### Screening crystals of space group P3m1 for a chosen maximum zone-centre phonon frequency without LO shift

The question is which of 13 crystals of space group P3m1 has a maximum zone-centre phonon frequency without LO shift of 819.98 cm⁻¹, within 20.00 cm⁻¹. The maximum zone-centre phonon frequency without LO shift is calculated for one candidate at a time with PBE in VASP 6.6.1.

The table below lists the bulk modulus for each candidate, taken from earlier calculations.

| candidate | bulk modulus (GPa) |
|---|---|
| InAlSb2 | 42.0 |
| Mg2ZnS3 | 59.7 |
| In2SbP | 44.7 |
| Al2Ga4As3P3 | 70.5 |
| TaNbAsP | 179.3 |
| Al2InAsP2 | 68.6 |
| Be3HgS4 | 76.4 |
| K2Ge2SbP | 28.7 |
| Ga2InBSb4 | 46.5 |
| MgSnAs2 | 43.2 |
| TaNbCN | 313.3 |
| Al2GaBN4 | 206.7 |
| Cd2TeSe | 39.3 |

The choice of candidates is guided by earlier results for crystals of space group P3m1, in which a higher bulk modulus has mostly gone together with a higher maximum zone-centre phonon frequency without LO shift.

First up is MgSnAs2, with a result of 308.77 cm⁻¹. Being too low, this calls for a candidate with a bulk modulus that is higher. Al2GaBN4, at 206.7 GPa, gives 1078.84 cm⁻¹. A straight line through the last two results puts the target at a bulk modulus of about 151.7 GPa. Of the remaining candidates, TaNbAsP comes closest at 179.3 GPa, and it gives 360.09 cm⁻¹. Going by the results so far and the rule that guided the search, the crystal we want should have a bulk modulus somewhere between 179.3 GPa and 206.7 GPa, but none of the candidates still untried falls in that range. The closest result came from Al2GaBN4, at 1078.84 cm⁻¹, so this is where the search ends after three runs.